Among 13 crystals that contain nitrogen, the task is to find one with a band gap of 4.421 eV, within 0.200 eV. Candidates were run with GLLB-SC in GPAW 26.7.0, one by one. The crystal structures were relaxed beforehand with LDA, a different method from the one used for the values here.

The candidates are listed below together with their mean atomic mass, which was already available.

```json
[
  {"candidate": "Mg2SiGeN4", "structure": "Pc", "mean atomic mass (u)": 25.7},
  {"candidate": "Hf3Si3N8", "structure": "R3", "mean atomic mass (u)": 52.3},
  {"candidate": "Si3N4", "structure": "P31c", "mean atomic mass (u)": 20.0},
  {"candidate": "KNO3", "structure": "Pnma", "mean atomic mass (u)": 20.2},
  {"candidate": "Y3In5N8", "structure": "Cmm2", "mean atomic mass (u)": 59.6},
  {"candidate": "Zn2SiGeN4", "structure": "Pc", "mean atomic mass (u)": 35.9},
  {"candidate": "GaAlN2", "structure": "Pmc2_1", "mean atomic mass (u)": 31.2},
  {"candidate": "Y2BrNF2", "structure": "P-6m2", "mean atomic mass (u)": 51.6},
  {"candidate": "BN", "structure": "wurtzite", "mean atomic mass (u)": 12.4},
  {"candidate": "InAlN2", "structure": "Pmc2_1", "mean atomic mass (u)": 42.5},
  {"candidate": "KNO3", "structure": "Pmmn", "mean atomic mass (u)": 20.2},
  {"candidate": "YAlGa2N4", "structure": "Pm", "mean atomic mass (u)": 38.9},
  {"candidate": "Si2N2O", "structure": "Cmc2_1", "mean atomic mass (u)": 20.0}
]
```

The choice is guided by earlier results for crystals that contain nitrogen. In these, crystals with a higher mean atomic mass mostly have a smaller band gap.

A first calculation for BN yields a band gap of 7.652 eV.

That is too high, so a crystal with a higher mean atomic mass comes next: YAlGa2N4, with a mean atomic mass of 38.9 u. It gives 3.188 eV.

The last two results, joined by a straight line, suggest a mean atomic mass of about 31.6 u. The nearest candidate still available is GaAlN2 at 31.2 u. It gives 4.982 eV.

A straight line through the last two results puts the target at a mean atomic mass of about 33.6 u. Of the crystals left, Zn2SiGeN4 comes nearest (35.9 u), and it gives 4.465 eV.

The search is finished: this is the crystal that was sought, found after four runs.